Goal: find a crystal among 10 crystals of space group P3m1 with an elastic constant C11 of 232.4 GPa ± 7.0 GPa. Each candidate gets its own PET-OMat-S run in UPET 0.3.1.

The table lists the mean nearest-neighbour distance of each candidate, known from previous calculations.

```
candidate,mean nearest-neighbour distance (Å)
AlGeP,2.39
ScInPN,2.28
MgPb2Se2S,2.89
Al3BSbP3,2.32
Cu5Pd4Sn3,2.70
GaInAs2,2.55
Mg2ZnTe2S,2.61
NbW2C2N,2.20
Ta2CrMoN4,1.95
Al2Ga2PN3,2.00
```

Earlier results for crystals of space group P3m1 show that those with a larger mean nearest-neighbour distance mostly have a lower elastic constant C11. That guides which candidate to try.

Starting with Mg2ZnTe2S, the calculated elastic constant C11 is 54.7 GPa.

That's too low, so next is a crystal with a smaller mean nearest-neighbour distance: Al3BSbP3, at 2.32 Å. It gives 109.3 GPa.

The result is below the target, so the next candidate should have a smaller mean nearest-neighbour distance. Al2Ga2PN3 has 2.00 Å and comes out at 233.8 GPa.

This result fits, so this crystal is the answer and the search ends.